The goal is a volume per atom of 27.03 Å³ for Ca2Sn3Pb3 (P-4m2), within 0.03 Å³. The setting varied is the biaxial strain in the (001) plane. Calculations use PBEsol in VASP. Calculations are restricted to the settings -1.5, -0.75, 0, +0.75 and +1.5 %.

The starting setting is 0 %. The calculated value there is 27.35 Å³. The value so far is too high. Since stretching a crystal usually gives it more volume, the next setting is taken from the side this points to. That setting is -0.75 %. It gives 27.19 Å³.

A straight line through the last two runs reaches the target at about -1.50 %. The nearest available setting is -1.5 %. The run at -1.5 % gives 27.05 Å³. This value lies within the tolerance. The search is complete after three runs.